For BaCl2 (Pnma), the task is to find the thickness of a film with (001) faces at which the minimum direct gap comes to 6.41 eV, give or take 0.02 eV. The runs were done with HSE06@PBE in GPAW. Before these calculations, the structures were relaxed with PBEsol, which is a different method from the one used for the values here. One thing to be aware of is that the setting cannot be varied freely. Runs are possible at 4.7, 9.4, 14 and 18.7 Å and at no other values.

A first run at 14 Å gives 6.45 eV. That is too high, and one run alone does not tell which way to go, so the second run is at 4.7 Å. It gives 7.20 eV. The direction was wrong, so the next setting lies on the other side: 18.7 Å, with the result 6.40 eV. That is within the tolerance, so the search stops here.